At which biaxial strain in the (010) plane does the volume per atom of HfAlGaMoO8 (Cm) come to 12.231 Å³, within 0.040 Å³? We run vdW-DF-C09 calculations in SIESTA to find out. At present the workflow accepts just the settings -2.4, -1.2, 0, +1.2 and +2.4 %.

The first run, at +1.2 %, gives 12.636 Å³. The result so far is too high. Since stretching a crystal usually gives it more volume, the search moves to -1.2 %, which gives 12.224 Å³. This lies within the tolerance, and the search closes after two runs.